**Screening crystals of three elements for a target band gap**

The question addressed here is which of 12 crystals of three elements has a band gap of 1.960 eV, within 0.200 eV. The band gap is calculated with HSE06+D3(BJ) in the unnamed code, one candidate at a time. All values refer to crystal structures that had been relaxed with PBEsol in an earlier step.

The table below lists the candidates together with their mean atomic masses, which are already known.

<table>
<tr><th>candidate</th><th>mean atomic mass (u)</th></tr>
<tr><td>LuScO3 (R-3c)</td><td>53.6</td></tr>
<tr><td>LaHo3N4 (Pm-3m)</td><td>86.2</td></tr>
<tr><td>SiGeO4 (C222_1)</td><td>27.5</td></tr>
<tr><td>TaVS5 (Pm)</td><td>56.0</td></tr>
<tr><td>CsVBr3 (P6_3/mmc)</td><td>84.7</td></tr>
<tr><td>KNbO3 (cubic perovskite)</td><td>36.0</td></tr>
<tr><td>LiNbO3 (R3c)</td><td>29.6</td></tr>
<tr><td>Ga3In2As5 (C2)</td><td>81.3</td></tr>
<tr><td>HfSnO4 (P-4m2)</td><td>60.2</td></tr>
<tr><td>TiSnO4 (Pmmm)</td><td>38.4</td></tr>
<tr><td>HfWO5 (Pmc2_1)</td><td>63.2</td></tr>
<tr><td>Hg6SeS5 (P-4m2)</td><td>120.2</td></tr>
</table>

Within crystals of three elements, earlier results show a smaller band gap mostly accompanying a higher mean atomic mass, which guides the selection.

A first calculation for SiGeO4 yields 6.307 eV.

This is too high, so a crystal with a higher mean atomic mass is taken next: LaHo3N4, whose mean atomic mass is 86.2 u. It gives 0.240 eV.

A straight line through the last two results puts the target at a mean atomic mass of about 69.6 u. Of those left, HfWO5 comes nearest (63.2 u), and it gives 1.902 eV.

The result matches the target of 1.960 eV, so this is the crystal that was looked for.